I looked for one of 13 films with (10-10) faces with an electron affinity of 4.054 eV within 0.100 eV, calculating the candidates one by one with PBE in Quantum ESPRESSO.

Here are the band gaps of the candidates, as known from previous calculations:

```
candidate          crystal structure                   film  band gap (eV)
ScInO3(10-10)               P6_3/mmc                 12.0 Å          1.418
ScAlN2(10-10)                   R-3m                  4.4 Å          0.159
InN(10-10)                  wurtzite                  9.3 Å          0.344
CsTlI2(10-10)                  P-3m1                  4.5 Å          2.770
In2AsN(10-10)                      –  8 Å, N at the surface          0.183
Si(10-10)                   P6_3/mmc       10.0 Å, H-capped          0.833
LiI(10-10)                  wurtzite                  7.9 Å          4.465
Zn3Si2GeN6(10-10)               P31m                  9.4 Å          0.730
AlP(10-10)                  wurtzite                  6.7 Å          1.854
GaInBiI(10-10)                P6_3mc                 13.2 Å          0.285
SiGe3(10-10)                  P6_3mc        3.5 Å, H-capped          1.626
ZnSe(10-10)                 wurtzite                 14.0 Å          1.537
C(10-10)                    P6_3/mmc        4.4 Å, H-capped          2.568
```

Past results for films with (10-10) faces show the band gap and electron affinity moving in opposite directions for the most part, with a larger band gap generally meaning a smaller electron affinity. That shaped the order of the search. The search began with Zn3Si2GeN6(10-10), giving 4.414 eV. Too high, so I moved to a crystal with a larger band gap, namely ScInO3(10-10) (1.418 eV), which gave 4.015 eV. This crystal fits the target, so no further candidates needed checking.